A chosen mean nearest-neighbour distance for Li4NiHg2Sn (R3m), reached by varying the strain along [0001] under uniaxial stress

At which strain along [0001] under uniaxial stress does the mean nearest-neighbour distance of Li4NiHg2Sn (R3m) reach 2.6601 Å, within 0.0008 Å? Calculations with PET-OMat-S in UPET should answer this. The available settings are -0.8, 0, +0.8 and +1.6 %, and no others.

The search begins at 0 %, with a result of 2.6549 Å. We are too low at the moment. Since stretching a crystal usually moves its atoms apart, +0.8 % is the sensible next step. It comes out at 2.6586 Å. That step went the right way but not far enough, so the next run is further on, at +1.6 %. It gives 2.6628 Å. No setting meets the target. +0.8 % and +1.6 % are neighbours, and 2.6601 Å lies between their results, but neither is within the tolerance. The closest is +0.8 %, at 2.6586 Å. A straight line between the two reaches 2.6601 Å at about +1.09 %.

The table below lists every run so far, earliest first.

| strain (%) | mean nearest-neighbour distance (Å) |
|---|---|
| 0 | 2.6549 |
| 0.8 | 2.6586 |
| 1.6 | 2.6628 |